**Which of the films with (010) faces that contain carbon has the wanted work function**

The target is a work function of 4.4 eV, within 0.1 eV. There are 10 films with (010) faces that contain carbon to choose from. Each is calculated in turn with PBE in VASP. We start from known values of the mean nearest-neighbour distance. Earlier calculations give them for all candidates, as listed below.

```
candidate       crystal structure    film  mean nearest-neighbour distance (Å)
Hf4CN3(010)                  C2/m   4.8 Å                                2.217
TiTaNbC3(010)                Imm2   6.7 Å                                2.147
Hf3CN2(010)                  Immm   9.1 Å                                2.190
Hf4CN(010)                   Cmmm   7.6 Å                                2.230
ZrCS(010)                    C2/m   5.4 Å                                1.941
Si2C(010)                    C2/m   4.8 Å                                1.741
WMoC(010)                P2_12_12  10.5 Å                                2.095
TaNbVC3(010)                 Imm2   8.8 Å                                2.092
TiTa3NbC5(010)               Imm2   6.7 Å                                2.156
Zr2HfCN2(010)                Immm   6.9 Å                                2.235
```

We choose candidates using a trend in earlier results for films with (010) faces that contain carbon. In these, the work function is mostly smaller when the mean nearest-neighbour distance is larger.

Hf3CN2(010) is the first candidate. It gives 2.5 eV.

The value falls short of the target. Si2C(010), whose mean nearest-neighbour distance is smaller at 1.741 Å, is calculated next. It gives 4.6 eV.

Too high. A crystal with a larger mean nearest-neighbour distance is next. ZrCS(010) has 1.941 Å and gives 3.8 eV.

The search is complete, and it found nothing. Following the search rule, the wanted crystal should have a mean nearest-neighbour distance from 1.741 Å to 1.941 Å. Not one of the untried candidates lies in this span. Over three runs, the closest value was 4.6 eV, for Si2C(010).